Adjusting the share of Ga replaced by Al to reach a target band gap in Ga3InAs4 (Amm2)

Here we search for the share of Ga replaced by Al that gives Ga3InAs4 (Amm2) a band gap of 1.037 eV, to within 0.060 eV. The calculations are done with SCAN, using VASP 6.6.1. The crystal structures used here were relaxed beforehand with a different method, r2SCAN. To answer this, we work with a short list of settings: 16.7, 50, 83.3 and 100 %. No other settings can be used for the runs.

The first run, at 50 %, gives 0.749 eV. The value is below the target. With only one result, we do not yet know which direction raises it, so we try 83.3 % next and get 1.004 eV. We have reached 1.037 eV within the tolerance, and the search ends here.